# Which of the crystals of two elements has the wanted density

Task: among 8 crystals of two elements, identify one whose density is 9.690 g/cm³ to within 0.300 g/cm³. The density is obtained with SevenNet-l3i5 calculations in SevenNet, one crystal at a time. Each candidate's mean atomic mass is already available and is listed here.

\begin{tabular}{lrr}
\hline
candidate & structure & mean atomic mass (u) \\
\hline
LiMg & R-3m & 16 \\
Ni2Pd & P-3m1 & 75 \\
PtSb2 & P-3m1 & 146 \\
NbAl2 & P6/mmm & 49 \\
MnS2 & Pnnm & 40 \\
Ni3Se4 & C2/m & 70 \\
SrMg & CsCl type & 56 \\
Si2Ge & Imma & 43 \\
\hline
\end{tabular}

For crystals of two elements, earlier results show the density is mostly higher where the mean atomic mass is higher. That points the way. First, LiMg: 1.222 g/cm³. Too low, so PtSb2 is tried next, with its higher mean atomic mass of 146 u. Result: 9.429 g/cm³. That matches the target within the tolerance, and the search is complete after two runs.